**Locating the pressure at which MgZn2SeS2 (P3m1) attains a given mean nearest-neighbour distance**

We sought the pressure at which the mean nearest-neighbour distance of MgZn2SeS2 (P3m1) reaches 2.346 Å to within 0.002 Å, using PET-MAD-S 1.6 calculations in UPET. Runs are available at 0, 1, 2, 3 and 4 GPa and at no other settings.

At 0 GPa, the initial run gave a value of 2.367 Å.

The current result was too high, and given that pressure usually brings the atoms closer together, the appropriate next setting was 1 GPa. This run returned 2.356 Å.

From a linear estimate through the last two runs, the target should be reached at roughly 1.9 GPa. At 2 GPa, the closest accessible setting, the value was 2.346 Å.

With this value inside the tolerance, the search was concluded.

The table below lists all runs described above in the order in which they were carried out.

| pressure (GPa) | mean nearest-neighbour distance (Å) |
|---|---|
| 0 | 2.367 |
| 1 | 2.356 |
| 2 | 2.346 |